The question is: what pressure brings the mean nearest-neighbour distance of YSb (rock salt) to 3.040 Å, to within 0.003 Å? The calculations use MACE-MPA-0 in MACE. Runs can be done at 0, 1.5, 3 and 4.5 GPa, and at no other setting.

At 0 GPa, the first run gives 3.110 Å. The next run uses 3 GPa and gives 3.061 Å. This choice follows from two facts: the value so far is too high, and pressure usually brings the atoms closer together. The linear estimate from the last two runs is about 4.3 GPa. At 4.5 GPa, the nearest available setting, the result is 3.040 Å. This lies within the tolerance around the target, and the search is complete after three runs.